Sought is the biaxial strain in the (0001) plane at which Zr3SeS5 (R3) has a band gap of 1.956 eV, within 0.010 eV. Calculations with DD-RSH-CAM in VASP 6.6.1 are used. Relaxation of the crystal structures had been carried out with HSE06+D3 in advance. The settings available for runs are limited to -1, -0.5, 0, +0.5 and +1 %.

The first run, at 0 %, gives 1.881 eV. Since the result is too low and one run does not show the direction, +0.5 % is tried next. The result is 1.920 eV. The linear estimate based on the last two runs is +0.96 %. Taking the nearest available setting, +1 %, yields 1.955 eV. Since the target is reached within the tolerance, the search is complete.